At which biaxial strain in the (001) plane does the density of Ge2Se3S (C2) come to 4.46 g/cm³, within 0.01 g/cm³? We answer this with PBEsol calculations in VASP. Calculations are only available at the following settings: -2.4, -1.2, 0, +1.2 and +2.4 %.

To begin with, we calculate at +1.2 % and get 4.36 g/cm³.

So far the result is too low. We know that stretching a crystal usually lowers its density, and that points the search toward 0 %. The run with 0 % gave 4.41 g/cm³.

Drawing a straight line through the last two results puts the target at about -1.2 %. We run at -1.2 %, the closest setting available, and get 4.46 g/cm³.

That is inside the tolerance for a target of 4.46 g/cm³, so we stop after three runs.

Below is the full list of runs described so far, in the order in which they were made.

```
strain (%),density (g/cm³)
1.2,4.36
0,4.41
-1.2,4.46
```